This part of the report searches for the biaxial strain in the (0001) plane that gives TiSe2 (CdI2 type) a Fermi velocity of 4.2 ×10⁵ m/s, within 0.1 ×10⁵ m/s, based on calculations with rev-vdW-DF2 in Quantum ESPRESSO. Only the settings -2, -1, 0, +1 and +2 % were available for the runs.

The first run, at 0 %, gives 3.7 ×10⁵ m/s.

This value is lower than the target, and to find out which way to go a second run was made at +2 %, which gives 3.3 ×10⁵ m/s.

A straight line through the last two runs reaches the target at about -2.5 %, so the next run was made at the nearest available setting, -2 %, which gives 4.2 ×10⁵ m/s.

Since this result lies within the tolerance, the search was complete after three runs.